Calculations with r2SCAN in the unnamed code were used to determine at which biaxial strain in the (0001) plane the mean nearest-neighbour distance of SrCeO3 (P3m1) came to 2.2863 Å, within 0.0008 Å. Only the settings -3, -2, -1 and 0 % were available for the runs.

The search began at 0 %, which gave 2.2928 Å. At this stage the result was too high. It is known that stretching a crystal usually moves its atoms apart, so the search moved to -1 %. There the value was 2.2883 Å. That step moved towards the target without reaching it, and a run further on, at -2 %, gave 2.2842 Å. For -2 % and -1 %, two neighbouring settings, the results enclosed the target of 2.2863 Å without either coming within the tolerance. I therefore recorded -1 % as the closest, with 2.2883 Å. Along a straight line between the two results, the target was reached at about -1.5 %.